The question addressed is at which biaxial strain in the (11-20) plane the minimum optical phonon frequency of Ti (P6/mmm) comes to 133.76 cm⁻¹, within 1.00 cm⁻¹. It is answered with LDA calculations in the unnamed code. Runs are possible only at the following settings: -1.6, -0.8, 0, +0.8 and +1.6 %.

A first run is made at 0 % and gives 136.51 cm⁻¹. The value lies above the target. To establish the direction, a further run is made at +0.8 %, which gives 131.43 cm⁻¹. 133.76 cm⁻¹ is bracketed by the results for 0 % and +0.8 %, two neighbouring settings, but neither result is within the tolerance, so no setting is found. The nearest result, 131.43 cm⁻¹, was obtained for +0.8 %. Interpolation along a straight line between the two gives about +0.43 %.